**Selecting one of the films that contain phosphorus by its minimum direct gap**

The aim was to find, among 12 films that contain phosphorus, a crystal whose minimum direct gap is 5.42 eV to within 0.06 eV. Each candidate was calculated separately using r2SCAN in the unnamed code. The mean nearest-neighbour distance of each candidate is known from earlier calculations and is listed below.

<table>
<tr><th>candidate</th><th>crystal structure</th><th>film</th><th>mean nearest-neighbour distance (Å)</th></tr>
<tr><td>In3SbAsP(100)</td><td>Imm2</td><td>6.5 Å</td><td>2.635</td></tr>
<tr><td>YPO4(110)</td><td>I4_1/amd</td><td>9.7 Å</td><td>1.666</td></tr>
<tr><td>In3P2N(11-20)</td><td>P3m1</td><td>3.9 Å</td><td>2.277</td></tr>
<tr><td>LaZnPO(101)</td><td>P4/nmm</td><td>7.3 Å</td><td>2.330</td></tr>
<tr><td>In2SbP(110)</td><td>–</td><td>8 Å, Sb at the surface</td><td>2.587</td></tr>
<tr><td>Al2PN(11-20)</td><td>P3m1</td><td>10.5 Å</td><td>1.975</td></tr>
<tr><td>AlP(10-10)</td><td>wurtzite</td><td>13.4 Å</td><td>2.331</td></tr>
<tr><td>Al6As5P(010)</td><td>Cm</td><td>6.0 Å</td><td>2.408</td></tr>
<tr><td>Al2Ga2AsP3(010)</td><td>Cm</td><td>3.9 Å</td><td>2.298</td></tr>
<tr><td>Al2SbP(11-20)</td><td>P3m1</td><td>18.4 Å</td><td>2.434</td></tr>
<tr><td>Li5Zn7Cu2P7(110)</td><td>–</td><td>14 Å, Cu at the surface</td><td>2.424</td></tr>
<tr><td>Ag3PSe4(100)</td><td>Pmn2_1</td><td>15.7 Å</td><td>2.368</td></tr>
</table>

Among films that contain phosphorus, a larger mean nearest-neighbour distance has generally gone together with a smaller minimum direct gap in earlier results. The selection here is guided accordingly.

The first candidate is Al6As5P(010), with a calculated minimum direct gap of 0.72 eV. Too low, so YPO4(110) was next, as its mean nearest-neighbour distance of 1.666 Å is smaller. The result was 5.45 eV. This crystal is accordingly the one that was being looked for, and no further candidates need to be examined.